Goal: an electron affinity of 4.66 eV for FeAsSe (P2_1/c), within 0.02 eV, by varying the thickness of a film with (010) faces. All runs use HISS in the unnamed code. Before these calculations, each structure was relaxed with r2SCAN. Each run must use one of the following settings: 5.8, 8.7, 11.6 and 14.5 Å.

Starting at 5.8 Å, the result is 4.28 eV. Result of the first run, at the edge of the range: too low. The search therefore moves to the only side left and runs 11.6 Å, obtaining 4.61 eV. Continuing in the same direction to 14.5 Å gives 4.65 eV. With this result inside the tolerance, the search for 4.66 eV is complete.